# Searching crystals that contain sodium for a wanted effective electron mass

The task: among 12 crystals that contain sodium, find one whose effective electron mass is 0.066 mₑ, within 0.010 mₑ. We run PBE in FLEUR for one crystal at a time. The crystal structures were relaxed beforehand with a different method, PBEsol. Here is the minimum direct gap of each candidate, as found in earlier calculations.

| candidate | structure | minimum direct gap (eV) |
|---|---|---|
| Cs2NaI3 | P-3m1 | 3.7 |
| Na2Te | antifluorite | 2.1 |
| NaAsTeSe | R3m | 1.2 |
| Cs2NaF3 | P-3m1 | 5.7 |
| NaCl | rock salt | 5.2 |
| NaSrIn3P4 | P-43m | 0.4 |
| NaBiTeSe | P3m1 | 0.8 |
| Cs2NaBr3 | P-3m1 | 4.1 |
| NaH | rock salt | 4.7 |
| NaMgCuTe2 | P-4m2 | 1.1 |
| NaPTeSe | R3m | 1.0 |
| Na2O | antifluorite | 2.0 |

Earlier results for crystals that contain sodium show that those with a larger minimum direct gap mostly have a larger effective electron mass. We use this to guide the choice.

Our first calculation is for NaAsTeSe. It gives 0.128 mₑ. That is too high. So next we pick a crystal with a smaller minimum direct gap: NaBiTeSe, at 0.8 eV. It gives 0.308 mₑ. NaBiTeSe moved us away from the target. The minimum direct gap alone does not decide the result. The search continues. We are above the target. So we look for a smaller minimum direct gap. NaSrIn3P4, at 0.4 eV, gives 0.061 mₑ. This is the crystal we were looking for.